This report covers a search for the pressure that gives Rb5PI2 (P4/mmm) a band gap of 0.49 eV within 0.02 eV, based on optB88-vdW calculations in VASP 6.6.1. Prior to these calculations, all structures had been relaxed with PBE+D3(BJ). The available settings are limited to 0, 0.5, 1 and 2 GPa, and no runs are possible in between.

Starting at 0 GPa, the result is 0.38 eV. Setting 0.5 GPa was chosen next. The first run, at the end of the available range, had given a value below the target, which leaves only settings on one side. The run with 0.5 GPa gives 0.48 eV. That meets the target of 0.49 eV within the set tolerance, so no further runs are needed.